### Lattice parameter a of CaClF (P4/nmm) as a function of pressure

Which pressure gives CaClF (P4/nmm) a lattice parameter a of 3.79 Å, within 0.01 Å? Runs with r2SCAN+rVV10 in VASP 6.6.1 settle it. Calculations can be done at 0, 2.5, 5 and 10 GPa and at no other setting.

The search starts at 0 GPa, with a result of 3.86 Å. So far the result is too high. Because pressure usually shortens the lattice parameters, the search moves to 2.5 GPa, which gives 3.82 Å.

A linear estimate from the last two runs puts the target near 4.4 GPa. The closest setting, 5 GPa, gives 3.79 Å. The result lies within the tolerance, so no further run is needed.